## Finding a crystal with a given Young's modulus among crystals that contain gallium

The question here is which of 12 crystals that contain gallium has a Young's modulus of 56.0 GPa, to within 10.0 GPa. We calculate the Young's modulus for one candidate at a time with PET-OMat-S in UPET.

The table below lists the volume per atom for each candidate, taken from earlier calculations.

```
candidate	volume per atom (Å³)
AlGa2BN4 (P-42m)	9.83
AlGa3SbP3 (Pmm2)	22.85
ScAl2GaN4 (P4/mmm)	9.68
Ga3In4Sb4As3 (Cm)	30.66
YScGa2N4 (P2/m)	11.46
Ga2TlAs3 (I-4m2)	26.38
Ga6SbAs5 (Cm)	24.83
YAl2GaN4 (Cm)	12.77
Ga2Pt9Sn (P-3m1)	15.79
MgMn6AlGa2As3 (P-6m2)	14.34
AlGaCo2 (Heusler)	11.76
GaCu4AsO8 (I-4m2)	11.60
```

In earlier work on crystals that contain gallium, the Young's modulus has generally been lower where the volume per atom is larger, so we pick candidates with that in mind. We start with AlGa3SbP3, which gives 101.0 GPa. Since the value is too high, a crystal with a larger volume per atom comes next. That is Ga2TlAs3, at 26.38 Å³, and it yields 71.0 GPa. Too high, then, so we look for a larger volume per atom and pick Ga3In4Sb4As3 (30.66 Å³). The result is 62.3 GPa. This is the crystal in question, found after three runs.